The target is a Grüneisen parameter of 1.66, with a tolerance of 0.07. There are 11 elemental crystals to choose from. Each Grüneisen parameter comes from an LDA calculation in Quantum ESPRESSO 7.5. Each candidate has a known Debye temperature from previous calculations. The table shows these values.

```
candidate  structure  elastic Debye temperature (K)
Mg               hcp                            398
Ge          P4_2/mnm                            309
V                bcc                            284
C            diamond                           2254
Au               fcc                            151
Pb               fcc                            114
Ir               fcc                            457
Si           diamond                            631
Mo               bcc                            477
Nb               bcc                            190
Al               fcc                            466
```

The choice of candidate relies on earlier results for elemental crystals. In those results, the Grüneisen parameter is mostly smaller where the Debye temperature is higher. The first crystal tried is Ir, with a Grüneisen parameter of 2.44. The last result is too high. A higher Debye temperature should help, so Si (631 K) is calculated. It gives 0.42. From a straight line through the last two results, the Debye temperature should be about 524 K. Mo, with 477 K, is the nearest one left. It gives 1.61. This crystal is the one that was searched for.